Calculations with PET-OMAD-S in UPET 0.3.1 determine at which share of Sr replaced by Ca the density of Sr3V2O7 (I4/mmm) reaches 4.8 g/cm³, to within 0.1 g/cm³. Only the settings 0, 33.3, 50, 83.3 and 100 % can be computed.

A first calculation at 100 % returns 4.1 g/cm³.

Starting from an end of the range gave a value that was too low. All remaining settings lie on one side, and 50 % is next. The result is 4.8 g/cm³.

The result lies close enough to 4.8 g/cm³, within the tolerance, and the search is complete.